We searched 11 films with (0001) faces for an ionisation energy of 4.28 eV within 0.20 eV, calculating one candidate at a time with PBE in GPAW 26.7.0. Relaxation of the structures was done earlier with PBEsol.

Earlier calculations give the band gap of each candidate:

\begin{tabular}{lrrr}
\hline
candidate & crystal structure & film & band gap (eV) \\
\hline
Si15Sb2N18(0001) & – & 7 Å, Sb at the surface & 1.533 \\
ScAl3O6(0001) & – & 9 Å, Sc at the surface & 1.710 \\
Lu2S3(0001) & R-3c & 12.0 Å & 2.229 \\
Al2O3(0001) & R-3c & 8.7 Å & 4.834 \\
AlGaO3(0001) & R-3 & 4.4 Å & 2.840 \\
Bi(0001) & R-3m & 3.9 Å & 0.420 \\
Ga2O3(0001) & R-3c & 11.2 Å & 2.812 \\
C(0001) & P6\_3/mmc & 6.2 Å, H-capped & 2.582 \\
Li2MnO2(0001) & P-3m1 & 15.7 Å & 0.220 \\
Si15As2N18(0001) & – & 7 Å, As at the surface & 1.202 \\
Sb(0001) & R-3m & 3.7 Å & 0.975 \\
\hline
\end{tabular}

Following earlier results for films with (0001) faces, in which a larger band gap mostly came with a higher ionisation energy, the choice is made accordingly.

We start with Si15As2N18(0001), which gives 5.13 eV. Too high. Next is Bi(0001), with the smaller band gap of 0.420 eV, giving 4.23 eV. The search ends with Bi(0001): 4.23 eV, after two runs.